This section reports on a search for the share of Se replaced by S at which GeSe (Pnma) attains a volume per atom of 21.02 Å³, with a tolerance of 0.10 Å³. All runs use r2SCAN+rVV10 in the unnamed plane-wave code. Only the settings 0, 25, 50, 75 and 100 % are open to calculation in the present work.

The initial run was made at 0 % and produced 23.66 Å³. The first run used the setting at one end of the range, and its value came out too high. That leaves only the settings on one side, so 50 % is tried next. It gives 22.39 Å³. The last step went in the right direction but not far enough, so the next run was made further on, at 75 %. It gave 21.73 Å³. The direction of the last step was correct, but its size was not sufficient. Proceeding further to 100 % gave 21.08 Å³. The result is within the tolerance, so no further runs are required.